For Ti2BrN (P-6m2), find the thickness of a film with (11-20) faces that gives a work function of 3.46 eV, to within 0.02 eV. You compute each setting with PBE in GPAW 26.7.0. You can run the calculation only at 4.6, 6.2, 7.7 and 9.3 Å.

A first calculation at 4.6 Å gives 3.40 eV. Since the first run sits at an end of the available range and falls short of the target, the search continues on the one side that is left. The next run uses 6.2 Å and gives 3.46 eV. The value is within the tolerance, and the search ends after two runs.